# Searching over pressure for a target density in Sc (hcp)

The task is to find the pressure at which Sc (hcp) has a density of 3.36 g/cm³. A result within 0.01 g/cm³ counts. We use PBEsol in VASP. We can only run the calculation at a fixed set of settings. These are 0, 2, 4 and 6 GPa.

Our starting point is 0 GPa. There the value is 3.16 g/cm³. We are too low at the moment. Recall that pressure raises the density. This points us to 2 GPa, which gives 3.26 g/cm³. A linear estimate from the last two runs puts the target near 4.0 GPa. We take the closest setting we have, 4 GPa. The result is 3.36 g/cm³. That meets the tolerance. No further runs are needed.

Below, each run appears once, in the order in which it was made.

```
pressure (GPa),density (g/cm³)
0,3.16
2,3.26
4,3.36
```